We now ask which of 8 crystals with the rutile structure has a band gap of 8.91 eV, within 0.20 eV. The band gap is calculated with HSEsol in the unnamed code, one candidate at a time. The crystal structures used here had been relaxed beforehand with PBEsol.

For every candidate the mean atomic mass is known in advance, as listed below.

```
candidate  mean atomic mass (u)
CaF2                      26.02
VO2                       27.65
HfO2                      70.16
WO2                       71.95
GeO2                      34.88
SnO2                      50.24
TiO2                      26.62
IrO2                      74.74
```

Among crystals with the rutile structure, a higher mean atomic mass has mostly gone together with a smaller band gap in earlier results. This helps us decide which candidate to try next.

1. We start the search with GeO2 and obtain 3.46 eV.
2. That lies below the target, so we look for a lower mean atomic mass. The choice is CaF2, whose mean atomic mass is 26.02 u, and the result is 8.95 eV.

That matches the target of 8.91 eV, so this is the crystal we wanted, and the search is complete after two runs.